Search among crystals that contain sulfur for a given volume per atom

Which of 12 crystals that contain sulfur has a volume per atom within 0.4 Å³ of 16.9 Å³? Candidates are calculated one by one with revPBE+D3(BJ) in the unnamed code. Known values of mean atomic mass for all candidates are listed here.

```
candidate,structure,mean atomic mass (u)
ScS,rock salt,38.51
SnS2,CdI2 type,60.94
ZrS2,CdI2 type,51.78
HgS,rock salt,116.33
ZrS,rock salt,61.64
PbS,rock salt,119.63
SnS,rock salt,75.38
Li2S,antifluorite,15.31
BaS,rock salt,84.70
HgS,zinc blende,116.33
LaS,rock salt,85.48
CdS,zinc blende,72.23
```

In earlier results for crystals that contain sulfur, the mean atomic mass and the volume per atom mostly rise together: a higher mean atomic mass comes with a larger volume per atom. This is used to select candidates.

ZrS2 is calculated first and gives 21.0 Å³. To bring the value down, Li2S is calculated next, with a lower mean atomic mass of 15.31 u. It yields 13.9 Å³. On a linear estimate, the target corresponds to a mean atomic mass of about 30.72 u. Among the candidates not yet tried, ScS is closest with 38.51 u. Its result is 16.7 Å³. The result matches the target of 16.9 Å³ within the tolerance, so this crystal is the one sought.